Finding the biaxial strain in the (100) plane that gives Zn2TeSe (P-4m2) a chosen volume per atom

Using PBE in the unnamed plane-wave code, I searched for the biaxial strain in the (100) plane at which Zn2TeSe (P-4m2) has a volume per atom of 26.13 Å³, within 0.03 Å³. Calculations are possible at -1, -0.5, 0, +0.5 and +1 % only, and at no other setting.

The first run, at +0.5 %, gives 26.64 Å³. The current value is too high. From physics, stretching a crystal usually gives it more volume. The next setting is therefore 0 %, and there the value is 26.46 Å³. Drawing a straight line through the last two points puts the target at about -0.92 %. At -1 %, the closest available setting, the result is 26.12 Å³. The result meets the target of 26.13 Å³ within the tolerance, so the search ends after three runs.